One candidate at a time, HSE06 calculations in the unnamed plane-wave code give the minimum direct gap of 9 crystals that contain silicon until one reaches 3.54 eV, within 0.20 eV. Structures come from an earlier relaxation with PBE. The mean atomic mass is already known for every candidate:

| candidate | mean atomic mass (u) |
|---|---|
| Si3Ge2 (Imm2) | 45.90 |
| Zr2HfSiO8 (Amm2) | 43.08 |
| ZrSiGe2O8 (Pmmm) | 32.71 |
| Si4Ge5Sn (I-4m2) | 59.42 |
| HfSi5N8 (Pm) | 30.78 |
| SiSn (wurtzite) | 73.40 |
| RuSi (P2_13) | 64.58 |
| Si3Ge (C2/m) | 39.22 |
| ScAlSi2O7 (C2) | 21.83 |

For crystals that contain silicon, a higher mean atomic mass has mostly come with a smaller minimum direct gap in earlier results, and the choice uses this.

1. A first run on Si3Ge returns a minimum direct gap of 1.01 eV.
2. Below target, so ScAlSi2O7 is chosen for its lower mean atomic mass of 21.83 u. It yields 6.55 eV.
3. Joining the last two results by a straight line points to a mean atomic mass of roughly 31.28 u. HfSi5N8 lies nearest with 30.78 u and yields 4.26 eV.
4. Linear estimate from the last two results: a mean atomic mass near 33.59 u. Of the remaining candidates, ZrSiGe2O8, at 32.71 u, comes nearest. Result: 2.90 eV.

The search ends without a match. Judging by the results so far and the rule behind the search, the wanted crystal should have a mean atomic mass between 30.78 u and 32.71 u. None of the untried candidates falls in that range. The closest result was that of ZrSiGe2O8, at 2.90 eV.